Finding a chosen effective hole mass among crystals of space group Cm

The aim is to find, among 14 crystals of space group Cm, a crystal whose effective hole mass is 0.87 mₑ, to within 0.05 mₑ. Candidates are calculated one after the other using PBEsol in VASP. Here are the candidates together with their band gap, as found in earlier calculations.

| candidate | band gap (eV) |
|---|---|
| Ge4SnTe5 | 0.29 |
| Al2GaInSb2AsP | 0.55 |
| AlInB2N4 | 0.95 |
| Al3In3SbAs2P3 | 0.65 |
| Al3Ga3InAs7 | 0.78 |
| AlGa2BAs4 | 0.48 |
| AlIn4P5 | 0.98 |
| Sc5AlN6 | 0.59 |
| Ga2BiN3 | 0.58 |
| YGaInN3 | 1.68 |
| Cd4Pb4SeS7 | 1.28 |
| CsGeI2Br | 0.66 |
| Sc3GaInN5 | 0.99 |
| Al6GaAs6N | 0.61 |

Among crystals of space group Cm, a larger band gap has mostly gone with a larger effective hole mass in earlier results. That is a useful guide for picking the next candidate. A first calculation for AlIn4P5 yields an effective hole mass of 0.17 mₑ. Too low. Moving to a larger band gap, the next choice is Cd4Pb4SeS7 (1.28 eV), which yields 0.54 mₑ. A linear estimate based on the last two results gives a band gap of about 1.55 eV. Since YGaInN3 is nearest among those left, at 1.68 eV, it is calculated next and gives 1.73 mₑ. Here the search comes to an end. Going by the rule that guided it and the results in hand, the crystal being sought would have a band gap between 1.28 eV and 1.68 eV. None of the candidates still untried falls there. For reference, the closest result was 0.54 mₑ, obtained for Cd4Pb4SeS7.